## Screening crystals of space group P6/mmm for a target density of states near the Fermi level

Which of these 8 crystals of space group P6/mmm has a density of states near the Fermi level of 0.587 states/eV per atom, within 0.020 states/eV per atom? We calculate the density of states near the Fermi level one candidate at a time, using revPBE in FLEUR. The crystal structures were relaxed beforehand with PBEsol.

For every candidate, the mean atomic mass is known in advance. It is given below.

| candidate | mean atomic mass (u) |
|---|---|
| LuNi5 | 78 |
| ZrB2 | 38 |
| LaHg2 | 180 |
| SrSi2 | 48 |
| MgB2 | 15 |
| YSi2 | 48 |
| TiB2 | 23 |
| NbB2 | 38 |

In earlier results for crystals of space group P6/mmm, mean atomic mass and density of states near the Fermi level mostly rise together. A higher mean atomic mass points to a higher density of states near the Fermi level. The next candidate is picked on that basis.

1. We start with LaHg2. Result: 0.696 states/eV per atom.
2. The result is above target. We move to a lower mean atomic mass and pick SrSi2 (48 u). Result: 0.580 states/eV per atom.

The target was 0.587 states/eV per atom. This crystal meets it, so the search stops.